We search 11 crystals that contain sodium for one with a maximum zone-centre phonon frequency without LO shift of 261.3 cm⁻¹, within 20.0 cm⁻¹, computing candidates one by one with PET-OMat-S in UPET.

Known values of mean atomic mass for all candidates:

```
candidate   structure  mean atomic mass (u)
Na6WPbO8           P2                 41.06
NaTiO2           R-3m                 25.71
NaYCo4O8        F-43m                 33.97
NaBiTe2          P3m1                121.79
Na3CaYSe4       P-43m                 57.09
NaLiBi2Se4       P4mm                 95.47
Na4Zn2CS2      P4/mmm                 33.21
NaRhO2          Fd-3m                 39.47
Na2H2NCl           Pm                 16.24
Na9Pb4           Cmcm                 79.67
Na2ScBiSb      P4/nmm                 84.34
```

For crystals that contain sodium, earlier results mostly pair a higher mean atomic mass with a lower maximum zone-centre phonon frequency without LO shift. Candidates are picked with this in mind.

The first candidate is NaRhO2, with a maximum zone-centre phonon frequency without LO shift of 518.1 cm⁻¹. Above target, so we choose a higher mean atomic mass. Na3CaYSe4 (57.09 u) gives 253.5 cm⁻¹. With this result, the crystal that was looked for is found after two runs.